Target: a lattice parameter a of 2.977 Å ± 0.030 Å for BN (wurtzite). Setting varied: share of N replaced by P. Method: r2SCAN+D4, run in the unnamed plane-wave code. Runs are possible only at the following settings: 0, 33.3, 66.7, 83.3 and 100 %.

Starting at 100 %, the result is 3.179 Å. The value from the first run, taken at an end of the range, is too high. This leaves the settings on one side only, and 66.7 % comes next, giving 2.983 Å. This lies within the tolerance of the target, so no further run is needed. Total: two runs.